# Screening crystals that contain antimony for a target transverse speed of sound

We looked for a crystal with a transverse speed of sound of 3.2 km/s, give or take 0.1 km/s, among 8 crystals that contain antimony. Candidates were calculated one by one with PET-OMat-S in UPET.

The table below lists the volume per atom of each candidate, as found in earlier calculations.

| candidate | volume per atom (Å³) |
|---|---|
| GaBSbAs (Pmm2) | 21.120 |
| AlGa3SbAs3 (P3m1) | 25.430 |
| Ga5SbAs4 (R3m) | 25.043 |
| Al4GaSb2As3 (R3m) | 26.088 |
| Al6SbAs5 (Cm) | 24.573 |
| Sr2MgCd3Bi2Sb2 (Cm) | 32.308 |
| Al5GaSb3P3 (Cm) | 25.348 |
| In6Sb5As (P-4m2) | 35.325 |

The choice is guided by earlier results for crystals that contain antimony, where the transverse speed of sound is mostly lower when the volume per atom is larger.

A first calculation for In6Sb5As gives a transverse speed of sound of 1.8 km/s. Since that is too low, we pick Al6SbAs5, whose volume per atom is smaller at 24.573 Å³. Its result is 3.2 km/s. So this is the crystal we were looking for.